The task is to find, among 10 crystals that contain silicon, one whose minimum direct gap is 0.55 eV within 0.10 eV. Candidates are calculated one by one with PBEsol, using VASP.

For every candidate the mean nearest-neighbour distance is already known from earlier calculations. The table below collects these values.

| candidate | mean nearest-neighbour distance (Å) |
|---|---|
| SiSn (P6_3/mmc) | 2.467 |
| Zr2Si3C5 (R3m) | 1.966 |
| Zr3SiO8 (Cmmm) | 1.924 |
| SiGeSn2O8 (Pm) | 1.901 |
| Si7Sn (P-4m2) | 2.391 |
| HfSiSn2O8 (Pmmm) | 1.957 |
| Si7Ge (Amm2) | 2.357 |
| Ba2SiO4 (I4/mmm) | 2.068 |
| La4ZrSi2O12 (R-3) | 1.958 |
| SrZnSi2O6 (C2/c) | 1.755 |

Within crystals that contain silicon, earlier results show the minimum direct gap mostly falling as the mean nearest-neighbour distance rises, so that a larger mean nearest-neighbour distance points to a smaller minimum direct gap. This guides the selection. The first candidate is SiSn, whose minimum direct gap comes out at 0.26 eV. Below the target as it is, this result calls for a crystal with a smaller mean nearest-neighbour distance. The choice falls on Si7Sn, with 2.391 Å, which gives 0.25 eV. With Si7Sn, the result departs from the target rather than approaching it. This shows that the mean nearest-neighbour distance is not all that matters, and the search continues. Since the value falls short of the target, the search moves to Si7Ge, whose mean nearest-neighbour distance of 2.357 Å is smaller. Its result is 0.52 eV. With this result inside the tolerance, the search among the crystals stops here.